Our goal was a volume per atom of 29.2 Å³, within 0.3 Å³, for MgZnSe2 (P3m1). The question was which share of Se replaced by Te gave this, and we found out by calculation with PBE in VASP. We restricted ourselves to 0, 12.5, 62.5, 87.5 and 100 %, because no calculations could be carried out at any other setting.

The first run, at 87.5 %, gave 31.2 Å³. The result was too high. With only one point we could not know which way to go, so a second run at 12.5 % followed. It gave 26.0 Å³. From the last two points, a straight line gave about 59 % for the target. The nearest available setting was 62.5 %. It gave 29.4 Å³. The value lay within the tolerance, and the search was complete after three runs.